Among 10 films with (110) faces, which one reaches a minimum direct gap of 1.93 eV, within 0.10 eV? Candidates are calculated one by one with r2SCAN in the unnamed plane-wave code.

From earlier calculations, the mean nearest-neighbour distance of each candidate is already known:

```
candidate	crystal structure	film	mean nearest-neighbour distance (Å)
TlPbI3(110)	Cmcm	13.1 Å	3.18
InAs(110)	zinc blende	6.5 Å	2.63
AlN(110)	zinc blende	13.9 Å	1.86
ZnCdO2(110)	P4/mmm	6.8 Å	2.16
NbRuSb(110)	half-Heusler	8.7 Å	2.54
TiS2(110)	Pca2_1	12.7 Å	2.35
InP(110)	–	8 Å, P at the surface	2.53
PaYO4(110)	I4_1/amd	5.7 Å	2.17
YScInN3(110)	I4mm	7.0 Å	2.25
GaAlP2(110)	Pmc2_1	10.0 Å	2.31
```

Earlier results for films with (110) faces show that those with a larger mean nearest-neighbour distance mostly have a smaller minimum direct gap, which helps guide the choice. For YScInN3(110), the first candidate, the calculation gives 1.18 eV. With the last result too low, AlN(110) follows (mean nearest-neighbour distance 1.86 Å, which is smaller), and it gives 3.43 eV. The last two results, joined by a straight line, reach the target at a mean nearest-neighbour distance of about 2.12 Å. So next is ZnCdO2(110), with 2.16 Å, giving 1.95 eV. Close enough: this is the crystal that was wanted.